Calculations with GFN1-xTB in tblite are used to find, among 8 crystals that contain aluminium, a crystal whose volume per atom equals 23.1 Å³ to within 0.1 Å³. Only one candidate is calculated at a time. For all candidates, the mean atomic mass is available beforehand. The values are listed below.

| candidate | structure | mean atomic mass (u) |
|---|---|---|
| Al3Ga5As8 | P3m1 | 64 |
| Al3GaAs2P2 | R3m | 45 |
| Al2InAsP4 | P3m1 | 46 |
| AlB6AsN6 | Fmm2 | 18 |
| Al2Ga2SbAs3 | Pmm2 | 67 |
| Al2Ga2SbAs3 | Fmm2 | 67 |
| Al6GaAs6P | R3m | 51 |
| AlInP2 | R3m | 51 |

In earlier results for crystals that contain aluminium, the mean atomic mass and the volume per atom mostly increase together. This relation, limited to crystals that contain aluminium, served as a guide in the search.

1. A first calculation is performed for Al6GaAs6P and yields a volume per atom of 21.9 Å³.
2. Since the value is too low, the search moves to a higher mean atomic mass. For Al3Ga5As8, with 64 u, 23.1 Å³ is obtained.

As this value lies within the tolerance of the target, the search among the crystals was concluded with this candidate.